Which of 10 crystals that contain tantalum has a maximum zone-centre phonon frequency without LO shift of 619.9 cm⁻¹, within 20.0 cm⁻¹? We calculate the maximum zone-centre phonon frequency without LO shift for one candidate at a time, with SevenNet-0 in SevenNet 0.13.0.

We already know the mean atomic mass for each candidate:

| candidate | structure | mean atomic mass (u) |
|---|---|---|
| Li2TaNbO6 | R-3 | 38 |
| TaNbSe5 | I4mm | 96 |
| TaGe | zinc blende | 127 |
| TaFe8W3 | P3m1 | 98 |
| ZrTaSiC | R3m | 78 |
| ScTaN2F2 | P-4m2 | 49 |
| Cs2LuTa2O8 | P4/mmm | 72 |
| YTaPb2O6 | P4/mmm | 78 |
| Hf2TaNbN4 | Pmm2 | 86 |
| TaCrO4 | Cmcm | 49 |

Earlier results for crystals that contain tantalum show that those with a higher mean atomic mass mostly have a lower maximum zone-centre phonon frequency without LO shift. We use this to guide the choice.

Candidate one is TaFe8W3. The calculation gives 389.6 cm⁻¹. We need a higher value, so we move to a lower mean atomic mass. Cs2LuTa2O8 has 72 u and gives 851.4 cm⁻¹. A straight line through the last two results puts the target at a mean atomic mass of about 85 u. Hf2TaNbN4 comes nearest among those left, with 86 u. It gives 609.4 cm⁻¹. This crystal meets the target. No further calculation is needed.